# Screening of crystals of two elements for a given minimum direct gap

Which of 14 crystals of two elements has a minimum direct gap of 4.5 eV, within 0.2 eV? Minimum direct gap is calculated for one candidate at a time with r2SCAN+D3(BJ) in VASP. The calculations use structures previously relaxed with PBE+D3(BJ). Known values of mean atomic mass for all candidates:

```
candidate  structure  mean atomic mass (u)
SnSe2         P6_3mc                 92.22
HgSe          P3_221                139.78
BeBr2           Ibam                 56.27
AuBr        I4_1/amd                138.44
BiI3             P-3                147.42
CdCl2          P-4m2                 61.10
SnSe2      CdI2 type                 92.22
Sb2S3           Pnma                 67.94
P2Te3           Pnma                 88.95
InTe             R3m                121.21
GaS         P6_3/mmc                 50.89
AsF5            I4/m                 28.32
ZnSe          P4/nmm                 72.18
MgBr2      CdI2 type                 61.37
```

Earlier results for crystals of two elements show that those with a higher mean atomic mass mostly have a smaller minimum direct gap. This guides the choice of candidates.

The first candidate is Sb2S3. Its minimum direct gap is 1.3 eV.

The result falls short of the target. The next choice, AsF5, has a lower mean atomic mass of 28.32 u and gives 4.5 eV.

This crystal fits the search, which ends after two runs.